The target is a band gap of 1.19 eV for Cs2AgBiBr6 (Fm-3m), within 0.01 eV. The setting to vary is the uniaxial strain along z. Each run uses PBE in the unnamed plane-wave code. Only the following settings can be computed: -3, -2.25, -1.5, -0.75 and 0 %.

At 0 %, the first run yields 1.33 eV. An extreme setting was tried first. The value there is too high. Only one direction is left open. Setting -0.75 % is run next. It yields 1.28 eV. A straight line through the last two runs reaches the target at about -2.10 %. The nearest available setting is -2.25 %. It gives 1.19 eV. The result is close enough to 1.19 eV. No further run is needed.

The runs are summarized in the following table. They appear in the order in which they were carried out.

\begin{tabular}{lr}
\hline
strain (\%) & band gap (eV) \\
\hline
0 & 1.33 \\
-0.75 & 1.28 \\
-2.25 & 1.19 \\
\hline
\end{tabular}